**Search over share of Se replaced by Te for a chosen mean nearest-neighbour distance of GaInSe2 (single layer)**

For GaInSe2 (single layer), the share of Se replaced by Te that gives a mean nearest-neighbour distance of 2.568 Å, within 0.006 Å, is sought with PET-MAD-S 1.6 calculations in UPET. Available settings for runs: 0, 25, 50, 75 and 100 %, and none in between.

Starting at 100 % gives 2.692 Å. The first run used the extreme setting and gave a value that is too high, so only settings on one side remain. The next is 75 %, which gives 2.665 Å. The step helped but fell short. A run further on, at 25 %, yields 2.586 Å. The last step went the right way but not far enough. At 0 %, further on, the result is 2.565 Å. That is close enough to 2.568 Å, within tolerance, so no further run is made. Between runs, interpolation places exactly 2.568 Å near 3.6 %.

Table of runs, in order of execution:

| share replaced (%) | mean nearest-neighbour distance (Å) |
|---|---|
| 100 | 2.692 |
| 75 | 2.665 |
| 25 | 2.586 |
| 0 | 2.565 |